# Screening crystals of space group R-3m by longitudinal speed of sound

Which of the 9 crystals of space group R-3m has a longitudinal speed of sound of 5.44 km/s, within 0.10 km/s, is found by calculating candidates in turn with PBEsol in the unnamed code.

Known in advance for every candidate: the mean atomic mass.

```
candidate,mean atomic mass (u)
ScNbC2,40
Zn2GaIn3O8,48
GeSn4Te5,119
BaHfAs2,116
Y4GaAgHg2,117
Bi4Se3,153
Cs4ZrGeCl12,62
ZnCdO2,52
CoW,121
```

In earlier results for crystals of space group R-3m, the mean atomic mass and the longitudinal speed of sound mostly move in opposite directions: a higher mean atomic mass, a lower longitudinal speed of sound. This trend guides the search among the candidates. We start with Cs4ZrGeCl12. The result is 2.36 km/s. Too low, so a lower mean atomic mass is chosen: ScNbC2, at 40 u. Result: 8.96 km/s. Fitting a straight line to the last two results gives a mean atomic mass of roughly 52 u. Of those left, ZnCdO2 (52 u) is nearest, and its value is 5.46 km/s. This is the crystal that was looked for. The search took three runs.